**Searching among crystals of 5 elements for a crystal with a chosen band gap**

Calculations at the G0W0@PBE level in VASP are used here to find, one by one, which of 9 crystals of 5 elements has a band gap of 1.86 eV, within 0.20 eV. All structures come from an earlier relaxation with PBE.

The table gives the known mean atomic mass of every candidate.

| candidate | structure | mean atomic mass (u) |
|---|---|---|
| AlGaIn2As2P2 | Pmm2 | 67 |
| ZrTiSnPbO6 | Pmm2 | 56 |
| AlGaIn2AsP3 | Pmm2 | 62 |
| KBe2BO3F2 | R32 | 17 |
| ZrHfSiGeO8 | I-4 | 42 |
| BaSrHfTiO6 | Pmmm | 55 |
| BaSrHfTiO6 | F-43m | 55 |
| NaLiTaNbO6 | R3 | 40 |
| TaNbAl2N4O2 | P1 | 42 |

Guiding the choice is a rule from earlier results for crystals of 5 elements: as mean atomic mass rises, band gap mostly falls.

The search begins with ZrHfSiGeO8, which gives 5.95 eV.

Since the result is above the target, AlGaIn2As2P2 is chosen next for its higher mean atomic mass of 67 u. Its result is 1.09 eV.

From the last two results, a straight line points to a mean atomic mass of about 63 u. Closest to that is AlGaIn2AsP3, with 62 u, which gives 1.44 eV.

Joining the last two results by a straight line gives a mean atomic mass of about 56 u. ZrTiSnPbO6, with 56 u, is nearest among those left and yields 2.79 eV.

After four runs, the search has not found the wanted crystal. The results so far, together with the rule that guided the search, place its mean atomic mass between 56 u and 62 u, yet none of the untried candidates falls in that range. The closest result came from AlGaIn2AsP3, with 1.44 eV.